Here's the question: at which pressure does the mean nearest-neighbour distance of SiC (Pnnm) reach 1.7317 Å, to within 0.0020 Å? We answer it with PBEsol calculations in GPAW. Our options for the calculation are 0, 4, 8, 12 and 16 GPa. Any answer has to be one of these.

Our first run is at 0 GPa, and it returns 1.7428 Å. We are too high at this point. The physics helps here: pressure usually brings the atoms closer together. So we move to 8 GPa, and that gives 1.7236 Å. Put a straight line through the last two results and it crosses the target around 4.6 GPa. The closest setting on offer is 4 GPa, which gives 1.7329 Å. Here the result is inside the tolerance, and the search is done after three runs.